Pressure as a control on the lattice parameter a of MnGaPd2 (Heusler)

For MnGaPd2 (Heusler), we search for the pressure that yields a lattice parameter a of 6.092 Å within 0.009 Å, running PBEsol calculations in Quantum ESPRESSO 7.5. Runs are available at 0, 5, 10 and 20 GPa and at no other settings.

At 20 GPa, the first calculation yields 5.911 Å. The current result is too low, and pressure usually shortens the lattice parameters. The next run therefore uses 10 GPa and yields 5.994 Å. A straight line through the last two runs reaches the target at about -1.8 GPa. The nearest available setting is 0 GPa, and it gives 6.097 Å. The value now falls within the tolerance, which ends the search after three runs.